## Finding the right strain along [010] under uniaxial stress for a chosen transverse strain in ScNbFe2Mo2 (Imm2)

For ScNbFe2Mo2 (Imm2), the aim is a transverse strain of -0.27 %, within 0.03 %. The question is what strain along [010] under uniaxial stress gets there, and PBEsol calculations in GPAW answer it. The calculations can only be run at a fixed set of settings: -1, -0.5, +0.5 and +1 %.

The first run, at -1 %, gives 0.30 %. The result so far is too high, and physics points the way: a crystal that is stretched in one direction usually shrinks across it. Moving accordingly to +0.5 % gives -0.14 %. A linear estimate puts the target at about +0.94 %. With +1 % as the closest available setting, the calculation returns -0.28 %. With that, the target of -0.27 % is met within the tolerance after three runs.

The table that follows gathers every run in this search, from first to last.

| strain (%) | transverse strain (%) |
|---|---|
| -1 | 0.30 |
| 0.5 | -0.14 |
| 1 | -0.28 |